## Controlling the mean nearest-neighbour distance of Ca2TaSbO6 (I4/m) with the pressure: a worked exercise

Our target is a mean nearest-neighbour distance of 2.110 Å for Ca2TaSbO6 (I4/m), with a tolerance of 0.001 Å. The quantity to vary is the pressure. Calculations are done with PBE in the unnamed code. The allowed settings are 0, 2, 4 and 6 GPa, and no others.

We begin at 0 GPa. The result is 2.117 Å.
We have a value that is too high. It is known that pressure usually brings the atoms closer together. That points the search toward 2 GPa. With 2 GPa we obtain 2.110 Å.
That is close enough to 2.110 Å. No further run is needed.